Question: at which biaxial strain in the (001) plane does the mean nearest-neighbour distance of Al5Ni2Cu2Ir (Cm) reach 2.4413 Å, within 0.0010 Å? Answered with PBE calculations in VASP. Runs are limited to -2, -1, 0, +1 and +2 %.

Starting at 0 %, the result is 2.4563 Å. So far the result is too high. Because stretching a crystal usually moves its atoms apart, the search moves to -2 %. The result there is 2.4409 Å. This meets the target within the tolerance, and no further runs are needed. Exactly 2.4413 Å corresponds to about -1.95 %, by interpolation.